This section describes how I searched for the strain along [110] under uniaxial stress at which the transverse strain of Si (diamond) equals -0.554 % within 0.050 %, with calculations at the SCC-DFTB level in DFTB+ 25.1. Only -2.4, -1.2, +1.2 and +2.4 % can be used as settings.

At -1.2 %, the first calculation yields 0.273 %. At this point the result was too high. It is known that a crystal that is stretched in one direction usually shrinks across it, so the next run used +1.2 % and gave -0.273 %. A linear estimate from the last two points gives about +2.4 %, so I chose the nearest available setting, +2.4 %. This yields -0.544 %. This is within the tolerance of the target, so I stopped the search here.